Sought: the share of Si replaced by Ge that gives MoSi2 (P6_222) a refractive index at 193 nm of 2.327, within 0.020. All runs were made with r2SCAN in VASP. No settings other than 0, 33.3, 50, 83.3 and 100 % were considered in the calculations.

A first run is made at 33.3 %. It gives 2.403. As the value is too high and a single run gives no direction, a further run at 0 % is required. It gives 2.533. The last two runs, joined by a straight line, place the target at about 53 %. At 50 %, the nearest setting available, 2.338 is obtained. The deviation from the target is within the tolerance. The search was therefore closed.